**The effective electron mass across crystals of space group Amm2 and how to hit a target**

This section looks for a crystal among 13 crystals of space group Amm2 whose effective electron mass is 0.31 mₑ, give or take 0.02 mₑ. Candidates are calculated one by one with PBEsol in VASP. For reference, the following table lists the minimum direct gap of each candidate, taken from earlier calculations.

```
candidate   minimum direct gap (eV)
BaSi2PbO6                       3.3
Li8SiGeO8                       4.6
Sr2ZrPbO6                       1.3
CaHf2PbO6                       3.3
YSc2Al3N6                       0.9
Si3PbC4                         1.2
La2YAlO6                        3.0
Li8ZrSnO8                       3.2
Li8GeSnO8                       3.2
Al5GaN6                         2.8
In4SiSnO10                      1.5
K5PS4Cl2                        2.8
YGa3N4                          1.4
```

For crystals of space group Amm2, a larger minimum direct gap has mostly gone along with a larger effective electron mass in earlier results. That trend guides which candidate to try.

We begin with La2YAlO6, whose effective electron mass comes out as 0.69 mₑ.

That is too high, so we turn to a crystal with a smaller minimum direct gap: In4SiSnO10, whose minimum direct gap is 1.5 eV. It gives 0.22 mₑ.

With the result below the target, we try Al5GaN6, whose minimum direct gap of 2.8 eV is larger. Its result is 0.30 mₑ.

It therefore matches the target of 0.31 mₑ, and the search is complete.